Choice of a crystal with a prescribed maximum atomic spin moment from crystals that contain nickel

The question here is which of 11 crystals that contain nickel has a maximum atomic spin moment of 1.6 μB, within 0.1 μB. I calculated the maximum atomic spin moment for one candidate at a time with PW91 in SIESTA. All structures had first been relaxed using PBEsol. The table below lists the density of states near the Fermi level of each candidate, taken from earlier calculations.

| candidate | DOS within 0.2 eV of the Fermi level (states/eV per atom) |
|---|---|
| Fe2Co5Ni (P4/mmm) | 1.0 |
| LaNi5 (P6/mmm) | 0.9 |
| VMnNi6 (Pmm2) | 0.8 |
| FeNi (R-3m) | 0.8 |
| Co3NiCu4 (C2) | 1.0 |
| NiPd (R-3m) | 1.5 |
| FeCoNi2 (Pmmm) | 0.8 |
| FeNi3 (I4/mmm) | 1.0 |
| NiPt (R-3m) | 1.4 |
| Fe2Ni2AsP (R-3m) | 1.0 |
| VNiSi (half-Heusler) | 1.3 |

Earlier results for crystals that contain nickel show that those with a higher density of states near the Fermi level mostly have a smaller maximum atomic spin moment, and I used this to guide the choice.

I began with NiPt, which gave 0.8 μB. With the result too low, a lower density of states near the Fermi level was called for, and VNiSi (1.3 states/eV per atom) came next, giving 0.9 μB. To bring the value up, I chose Co3NiCu4, whose density of states near the Fermi level is lower at 1.0 states/eV per atom. Its result was 1.6 μB. That places the crystal within the tolerance, and the search among the candidates ended there.